The question here is which of 14 crystals of three elements has a band gap of 3.70 eV, within 0.20 eV. We calculate the band gap for one candidate at a time, using HSE06 in VASP 6.6.1. We took the structures as relaxed with PBE+D3(BJ) and did not relax them again.

Below are the candidates together with their known mean atomic mass.

<table>
<tr><th>candidate</th><th>structure</th><th>mean atomic mass (u)</th></tr>
<tr><td>WTeS</td><td>P6_3mc</td><td>114.50</td></tr>
<tr><td>Bi2SbS3</td><td>P3m1</td><td>105.98</td></tr>
<tr><td>HfNCl</td><td>R-3m</td><td>75.98</td></tr>
<tr><td>PtSeS</td><td>P3m1</td><td>102.04</td></tr>
<tr><td>AlB3N4</td><td>Pmm2</td><td>14.43</td></tr>
<tr><td>Ti2SnS6</td><td>P-3m1</td><td>45.20</td></tr>
<tr><td>ZnPbTe2</td><td>P-6m2</td><td>131.94</td></tr>
<tr><td>AlB3N4</td><td>P-6m2</td><td>14.43</td></tr>
<tr><td>Al2GaN3</td><td>P-3m1</td><td>27.62</td></tr>
<tr><td>GeSn3O8</td><td>P2/m</td><td>46.40</td></tr>
<tr><td>InAgI4</td><td>P2/m</td><td>121.71</td></tr>
<tr><td>LaIO</td><td>P4/nmm</td><td>93.94</td></tr>
<tr><td>B2SbAs3</td><td>P-3m1</td><td>61.36</td></tr>
<tr><td>Hf2SeS3</td><td>Cm</td><td>88.69</td></tr>
</table>

In crystals of three elements, as earlier results show, the band gap mostly decreases as the mean atomic mass becomes higher. This served as our guide in the search.

The search begins with B2SbAs3. Its band gap is 0.00 eV.

The last result falls short, so we go to AlB3N4 (Pmm2), where the mean atomic mass is lower (14.43 u). The calculation gives 3.99 eV.

Since the value is too high, the next choice is Ti2SnS6, with a higher mean atomic mass of 45.20 u. Its result is 0.81 eV.

Since the value is too low, the next choice is Al2GaN3, with a lower mean atomic mass of 27.62 u. Its result is 3.67 eV.

Since this crystal meets the target, we stop here.